## Finding the uniaxial strain along z that gives Pd (fcc) the shortest interatomic distance we want

The question here is simple: which uniaxial strain along z gives Pd (fcc) a shortest interatomic distance of 2.724 Å, to within 0.002 Å? We answer it step by step with r2SCAN calculations in the unnamed code. Only the following settings are available for the runs: -3, -2.5, -2, -1.5, -1, -0.5 and 0 %.

Our first calculation is at -2 %. The result is 2.738 Å.
At the moment the value is too high. It helps to recall that stretching a crystal usually moves its atoms apart. Following this, we choose -3 %, and the result is 2.724 Å.
That falls within the tolerance, and the search is complete.